Which of 15 films that contain oxygen has an ionisation energy of 3.20 eV, within 0.10 eV? We calculate the ionisation energy for one candidate at a time with PBEsol in Quantum ESPRESSO. Each candidate's band gap has been calculated before, and the values are gathered here.

```
candidate        crystal structure                   film  band gap (eV)
MgZnCdO3(100)                 Imm2                 10.0 Å           0.94
Nb2O5(010)                    Pmmn                 19.3 Å           1.11
SnO2(110)                   rutile                 10.1 Å           0.79
ZrSiO4(110)               I4_1/amd                  7.0 Å           4.22
TiGeO4(100)                   Cmmm                 12.8 Å           1.59
Al2SiO5(001)                  Cmcm                 13.6 Å           4.93
SiGeO4(100)                   P2_1                  4.3 Å           4.27
BaTaSbO6(11-20)               P312                  5.4 Å           2.58
CaLi2GeO4(100)               I-42m                  7.7 Å           3.45
Mg2ZnSnO4(110)                I4mm                  4.3 Å           2.07
Y2HfGeO7(010)                   Cm                  4.6 Å           3.19
Zn3SO2(110)                 Cmc2_1                 10.2 Å           1.74
TaNO(010)                   P2_1/c                  5.0 Å           0.67
MgZnO2(010)                   Pmmn                  4.2 Å           2.19
KClO3(010)                       –  8 Å, O at the surface           5.04
```

Looking at earlier results for films that contain oxygen, a larger band gap usually comes with a higher ionisation energy. The search makes use of this.

Starting with Y2HfGeO7(010), the calculation gives 4.96 eV.

Since the result is above the target, the next candidate should have a smaller band gap. We pick Nb2O5(010) (1.11 eV), which gives 5.82 eV.

Here the trend fails: Nb2O5(010) lands further from the target, so factors other than the band gap must play a part. The search goes on. With the result above the target, we try TaNO(010), whose band gap of 0.67 eV is smaller. Its result is 3.26 eV.

This crystal fits the target of 3.20 eV, which ends the search.